We want the biaxial strain in its plane at which the work function of TaNb2VS8 (single layer) comes to 5.39 eV, give or take 0.01 eV. Calculations with PBE in Quantum ESPRESSO should tell us. We can run the calculations at -2.4, -1.2, 0, +1.2 and +2.4 % and at no other settings.

At 0 %, the first result is 5.44 eV. That is too high, and one run does not show which way to move, so the second run goes at +2.4 %. It gives 5.48 eV. A straight line through the last two runs reaches the target at about −3.0 %. The nearest available setting is −2.4 %, which gives 5.39 eV. Good enough: it is inside the tolerance band around 5.39 eV, so no further runs are needed.